### Selection by mean nearest-neighbour distance from crystals of space group I-4m2

The task in this entry is to find, among 12 crystals of space group I-4m2, one whose mean nearest-neighbour distance is 2.470 Å within 0.030 Å. Each candidate is calculated separately with CHGNet 0.3.0 in the chgnet package. Each candidate's mean atomic mass is given below. These values are known before the search starts.

```
candidate	mean atomic mass (u)
Sc2GeTe4	96.13
HfCdAs2O8	47.39
Ga2In3As5	85.85
ZrHfSi2O8	37.82
Ga2InN3	49.38
TiIrO4	50.68
ZnCdNi4O8	38.61
Sr4MgCr3O10	38.38
GeSnO4	42.56
ZrHfO4	55.62
TiSi	37.98
VAlO4	23.65
```

For crystals of space group I-4m2, earlier results show that a larger mean nearest-neighbour distance mostly comes with a higher mean atomic mass. This guides my choice among the candidates.

Beginning with HfCdAs2O8, I get 1.807 Å. Too low. I therefore pick Ga2In3As5, whose mean atomic mass is higher at 85.85 u, and obtain 2.590 Å. Since the result lies above the target, I choose a candidate with a lower mean atomic mass. It is ZrHfO4 (55.62 u), and the result is 2.082 Å. The search ends without a match. From the results so far and the rule that guided the search, the wanted crystal should have a mean atomic mass between 55.62 u and 85.85 u, but none of the untried candidates falls in that range. The closest result was that of Ga2In3As5, at 2.590 Å.